The study searches 11 crystals that contain fluorine for one with a mean nearest-neighbour distance of 2.4181 Å, within 0.0200 Å. We compute the mean nearest-neighbour distance for one candidate after another, using PBE+D3(BJ) in CP2K.

For every candidate, we know the mean atomic mass in advance, as the table shows.

| candidate | structure | mean atomic mass (u) |
|---|---|---|
| Cs2GeF6 | Fm-3m | 50 |
| NaMgF3 | cubic perovskite | 21 |
| Hg2AsF | P3m1 | 124 |
| CsSb4F13 | I-4 | 48 |
| SrHF | half-Heusler | 36 |
| PbBrF | P4/nmm | 102 |
| CaHF | half-Heusler | 20 |
| BaSrF4 | P4/mmm | 50 |
| CsMgF3 | cubic perovskite | 43 |
| BaSrCa4F12 | C2/m | 34 |
| MgB2F8 | P-3m1 | 18 |

Among crystals that contain fluorine, a higher mean atomic mass mostly goes with a larger mean nearest-neighbour distance, according to earlier results. The search uses this to pick the next candidate. For NaMgF3, the first candidate, we obtain a mean nearest-neighbour distance of 2.1249 Å. The result falls short of the target. We therefore pick BaSrF4, whose mean atomic mass is higher at 50 u, and obtain 2.5937 Å. A linear estimate from the last two results suggests a mean atomic mass of about 39 u. Among those left, SrHF is nearest, at 36 u. Its result is 2.5216 Å. Since the value lies above the target, we choose a lower mean atomic mass and calculate BaSrCa4F12 (34 u), which gives 2.4043 Å. It is the crystal the search is after, so no further candidate is checked.